The question is which of 8 crystals that contain calcium has a density of states near the Fermi level of 0.225 states/eV per atom, within 0.030 states/eV per atom. The density of states near the Fermi level is calculated for one candidate at a time with PBE+D3 in VASP 6.6.1.

Below, the candidates are listed with their mean nearest-neighbour distance, taken from earlier calculations.

```
candidate      structure  mean nearest-neighbour distance (Å)
CaAuBi      half-Heusler                                 2.98
Ca4Li2CdAg          R-3m                                 3.26
Ca4Li2CdHg          R-3m                                 3.27
CaPb3         Cu3Au type                                 3.47
Ca4Li2ZnCd          R-3m                                 3.23
CaTl3         Cu3Au type                                 3.40
CaHgBi      half-Heusler                                 3.12
Sr3Ca         Cu3Au type                                 4.15
```

For crystals that contain calcium, those whose mean nearest-neighbour distance is larger have mostly had a density of states near the Fermi level that is higher as well, according to earlier results. That guides which candidate comes next. First candidate: Ca4Li2CdHg, with a density of states near the Fermi level of 0.943 states/eV per atom. Since the value is too high, a smaller mean nearest-neighbour distance is needed. CaAuBi has 2.98 Å and gives 0.123 states/eV per atom. The last two results, on a straight line, call for a mean nearest-neighbour distance near 3.02 Å. CaHgBi comes closest with 3.12 Å and gives 0.684 states/eV per atom. Summary after three runs: the search found no crystal. With 0.225 states/eV per atom as the target, the search rule and the results in hand place the wanted mean nearest-neighbour distance between 2.98 Å and 3.12 Å, and no remaining candidate has a value there. The closest result was 0.123 states/eV per atom, for CaAuBi.